Screening crystals that contain arsenic for a wanted maximum zone-centre phonon frequency without LO shift

We are looking for a crystal among 11 crystals that contain arsenic with a maximum zone-centre phonon frequency without LO shift of 914.17 cm⁻¹, give or take 30.00 cm⁻¹. Each candidate is calculated in turn with PET-OMAD-S+D3(BJ) in UPET.

The table below lists the bulk modulus for each candidate, as found in earlier calculations.

| candidate | structure | bulk modulus (GPa) |
|---|---|---|
| GaBAsN | P-6m2 | 80.8 |
| GaIn2Sb2As | Imm2 | 51.6 |
| Al5In2As6P | Cm | 70.2 |
| SbAsTe2Se | P2_1/m | 51.7 |
| Ga6As5P | P3m1 | 72.0 |
| Ga4SbAs2P | P-42m | 68.0 |
| InAs | wurtzite | 58.5 |
| AlBAsN | P-6m2 | 84.5 |
| Al2In4B2Sb3As5 | P1 | 65.1 |
| Al2In4B2Sb3As5 | C2 | 66.8 |
| AlIn4Sb3As2 | R3m | 51.9 |

Earlier results for crystals that contain arsenic show that those with a higher bulk modulus mostly have a higher maximum zone-centre phonon frequency without LO shift. We use that to pick the next candidate.

The first candidate, Al2In4B2Sb3As5 (P1), gives 570.46 cm⁻¹.

The result is below the target, so we move to a higher bulk modulus and try GaBAsN, at 80.8 GPa. It gives 914.38 cm⁻¹.

This crystal meets the target of 914.17 cm⁻¹ within the tolerance, and the search ends.